Calculations with PBEsol in GPAW are used to determine the pressure at which the lattice parameter c of TiSi (Cmmm) equals 3.776 Å, within a tolerance of 0.002 Å. Calculations can be carried out only at the following settings: 0, 2.5, 5 and 7.5 GPa.

At 0 GPa, the calculation yields 3.789 Å. It is known that pressure usually shortens the lattice parameters. With the present value too high, the search therefore continues with 5 GPa, and the result is 3.764 Å. A linear estimate from the last two runs places the target near 2.6 GPa. We therefore run at 2.5 GPa, the closest setting available, and obtain 3.776 Å. This result lies within the tolerance of the target, and the search ends here.